Search over 12 crystals of three elements for a band gap of 1.68 eV, within 0.20 eV. One PBE0 calculation per candidate, run in the unnamed code. The crystal structures had been relaxed with PBE before these calculations.

Each candidate's mean atomic mass is known in advance, as follows:

```json
[
  {"candidate": "Ga3InO6", "structure": "R3", "mean atomic mass (u)": 42.00},
  {"candidate": "AlGa3O6", "structure": "R3", "mean atomic mass (u)": 33.21},
  {"candidate": "PbTiO3", "structure": "cubic perovskite", "mean atomic mass (u)": 60.61},
  {"candidate": "ZnCd3O4", "structure": "C2/m", "mean atomic mass (u)": 58.33},
  {"candidate": "Al2Ga3Sb5", "structure": "R3m", "mean atomic mass (u)": 87.19},
  {"candidate": "ZrWO5", "structure": "P1", "mean atomic mass (u)": 50.72},
  {"candidate": "In2SbAs", "structure": "P-4m2", "mean atomic mass (u)": 106.58},
  {"candidate": "YTaO4", "structure": "P2/c", "mean atomic mass (u)": 55.64},
  {"candidate": "ZnSiO3", "structure": "R-3", "mean atomic mass (u)": 28.29},
  {"candidate": "ZrWO5", "structure": "C2", "mean atomic mass (u)": 50.72},
  {"candidate": "FeHO2", "structure": "Pnma", "mean atomic mass (u)": 22.21},
  {"candidate": "BaSb2O6", "structure": "P-31m", "mean atomic mass (u)": 52.98}
]
```

In earlier results for crystals of three elements, mean atomic mass and band gap mostly move in opposite directions: a higher mean atomic mass goes with a smaller band gap. The next candidate is chosen on that basis. The first candidate is Al2Ga3Sb5. Its band gap comes out as 1.29 eV. Too low. ZnCd3O4, whose mean atomic mass is 58.33 u, is lower in mean atomic mass and gives 1.69 eV. This crystal is the one that was looked for, and the search ends.